We want the strain along [100] under uniaxial stress at which the volume per atom of Fe4Co (Fmmm) reaches 10.997 Å³, within 0.007 Å³. PBEsol calculations in VASP answer this. Our data set gives results at -1.5, 0, +1.5 and +3 % only.

At +1.5 % the calculation gives 10.951 Å³. Physics points the way here: stretching a crystal usually gives it more volume. With the value too low, we pick +3 %. The result is 10.998 Å³. The result is within the tolerance, so no further run is needed. Interpolation between the runs puts exactly 10.997 Å³ at about +2.97 %.